**Target minimum optical phonon frequency of TaNb3P4 (C2): scan over biaxial strain in the (001) plane**

Calculations with PET-OMat-S in UPET were used to find the biaxial strain in the (001) plane giving TaNb3P4 (C2) a minimum optical phonon frequency of 125 cm⁻¹, within 1 cm⁻¹. Runs were possible only at the following settings: -3, -1.5, 0, +1.5 and +3 %.

A first run at 0 % gave 132 cm⁻¹. The value was too high. With only one run, the direction was unknown, so a second run followed at -1.5 %, giving 135 cm⁻¹. A linear estimate from the last two runs put the target at about +3.5 %. The run was made at +3 %, the nearest available, and gave 125 cm⁻¹. With this the target was reached within the tolerance. The search took three runs in total.